Searching crystals of space group I4/mmm for one with the wanted formation energy

Among 15 crystals of space group I4/mmm, the aim was to find one whose formation energy is −2.703 eV/atom, give or take 0.100 eV/atom. Each candidate was calculated in turn with PBEsol, using CP2K.

Here are the mean nearest-neighbour distances of the candidates, as known from previous calculations:

| candidate | mean nearest-neighbour distance (Å) |
|---|---|
| Sr4Hf3O10 | 2.186 |
| Hf2Pb3O7 | 2.192 |
| Sr2HfO4 | 2.149 |
| Ba4ZrTiSn2O12 | 2.212 |
| ZrAg2 | 2.874 |
| Al4Ag | 2.827 |
| Y2MgO4 | 2.028 |
| Ta2O5 | 1.898 |
| TiNb2N3 | 2.131 |
| WSi2 | 2.599 |
| Hf3Nb2Se10 | 2.769 |
| Nb2O5 | 1.914 |
| V2O5 | 1.782 |
| W2Mo | 2.728 |
| Sr2MoO4 | 2.132 |

Within crystals of space group I4/mmm, earlier results point to a higher formation energy for those with a larger mean nearest-neighbour distance in most cases, so I used that as a guide.

The first candidate was Sr4Hf3O10, with a formation energy of −3.439 eV/atom.

Being below the target, this pointed towards a larger mean nearest-neighbour distance, so I took Ba4ZrTiSn2O12 next, with a mean nearest-neighbour distance of 2.212 Å, and got −2.738 eV/atom.

So this is the crystal in question, and the search ended after two runs.